Using GPAW 26.7.0 with HSE06@PBE, we calculate the band gap of 9 crystals of three elements, one at a time, looking for a value of 1.548 eV within 0.200 eV. Structural relaxation was done beforehand, with PBE. The mean atomic mass needs no calculation, as it is known for all candidates. It is shown in the table below.

```
candidate         mean atomic mass (u)
LuNbO4 (Pmc2_1)                  55.31
Pb2TeSe (P4/mmm)                155.24
Al3B5N8 (C2)                     15.44
NbBiO4 (P2/c)                    60.98
Al5AsP4 (I-4)                    33.37
Cs2PtCl6 (Fm-3m)                 74.84
Cd2As3I (C2/c)                   96.08
Li2HfF6 (P-31m)                  34.04
ZnRh2O4 (spinel)                 47.89
```

Among crystals of three elements, a higher mean atomic mass has mostly gone with a smaller band gap in earlier results. This helps us decide which candidate to try.

The first candidate is Cd2As3I, whose band gap comes out at 1.228 eV. Since the value is too low, we try NbBiO4, whose mean atomic mass is lower at 60.98 u. The result is 3.765 eV. This is too high, so the next candidate should have a higher mean atomic mass: Cs2PtCl6, with 74.84 u. It gives 3.436 eV. Over three runs, no crystal matched. Taking the results and the search rule together, the mean atomic mass of the crystal sought ought to lie between 74.84 u and 96.08 u. No candidate left untried has a value in that range, so the search ends here. The best result was 1.228 eV, for Cd2As3I.